The aim is to find the biaxial strain in the (0001) plane at which the strain normal to the plane of GaInP2 (P3m1) reaches −0.75 %, within 0.20 %. Calculations with MACE-MPA-0 in MACE are used to answer this. The choice is limited to -3, -1.5, +1.5 and +3 %, because runs were possible only at these settings.

A first run at −1.5 % results in 0.84 %. Up to this point the value was too high. It is known that a crystal that is stretched in a plane usually gets thinner across it, so the search moved to +1.5 % and obtained −0.83 %. This is within the tolerance, so the search ended after two runs.